At which biaxial strain in the (001) plane does the density of Mo5SiB2 (I4/mcm) reach 9.077 g/cm³, to within 0.020 g/cm³? Calculations with PBEsol in the unnamed code can answer that. Not every setting is open to calculation. Runs can be carried out at -2.4, -1.2, 0, +1.2 and +2.4 % only.

The search opens at +2.4 %, with a result of 8.655 g/cm³.

The result so far is too low, and physics points the way: stretching a crystal usually lowers its density. Moving accordingly to 0 % gives 8.870 g/cm³.

A linear estimate puts the target at about -2.3 %. With -2.4 % as the closest available setting, the calculation returns 9.086 g/cm³.

This run at -2.4 % gives 9.086 g/cm³, close enough to 9.077 g/cm³. The search took three runs.